## Finding the pressure at which Si3Ge3N8 (Cc) reaches a target minimum direct gap

The question for Si3Ge3N8 (Cc) is this: at which pressure does its minimum direct gap come to 4.0 eV, within 0.1 eV? Calculations with PBE in GPAW will tell us. The crystal structures used here had been relaxed beforehand with r2SCAN. The only settings at which we can run the calculation are 0, 5, 10 and 20 GPa.

We begin at 0 GPa, where the calculation yields 3.6 eV.

The first run was made at one end of the range of settings, and its value came out too low. Only settings on one side of it are left to try, so we turn next to 10 GPa, which gives 4.0 eV. That falls within the tolerance, so no further runs are needed, and the search is complete after two runs.